# Screening of crystals that contain selenium for a target effective hole mass

Among 13 crystals that contain selenium, a crystal with an effective hole mass of 0.343 mₑ (tolerance 0.020 mₑ) is sought. Candidates are calculated one after the other with r2SCAN+SOC using the unnamed code. For each candidate, the minimum direct gap from earlier calculations is given in the table below.

| candidate | structure | minimum direct gap (eV) |
|---|---|---|
| ZnCu2SiSeS3 | Cm | 1.4 |
| MgCdHgSe3 | P3m1 | 0.6 |
| MgCd5Te3Se3 | P3m1 | 0.6 |
| GaCu2BSe4 | I-4 | 1.3 |
| ZnAlSbSe | R3m | 0.4 |
| InCu2BSe4 | I-4 | 0.9 |
| CaCu2SiSeS3 | Cm | 2.1 |
| Al3AgAs2Se2 | P-4m2 | 1.6 |
| ZnPbSeS | R3m | 1.5 |
| AlCu2BSe4 | I-4 | 1.8 |
| ZnAlPSe | R3m | 2.6 |
| Zn3SeS2 | Imm2 | 2.3 |
| BeCdHgSe3 | P3m1 | 0.6 |

For crystals that contain selenium, a larger effective hole mass has mostly been found together with a larger minimum direct gap in earlier results, and candidates are chosen on this basis.

The search is begun with ZnCu2SiSeS3, for which 0.587 mₑ is obtained. Too high a value calls for a smaller minimum direct gap, and ZnAlSbSe, with 0.4 eV, is calculated next, yielding 0.199 mₑ. A straight line through the last two results puts the target at a minimum direct gap of about 0.8 eV. Of the candidates left, InCu2BSe4 comes nearest, at 0.9 eV. It gives 0.284 mₑ. By a straight line through the last two points, the target lies near a minimum direct gap of 1.2 eV. GaCu2BSe4, with 1.3 eV, comes closest and gives 0.359 mₑ. The search is ended here, since this crystal is the one sought. It was found after four runs.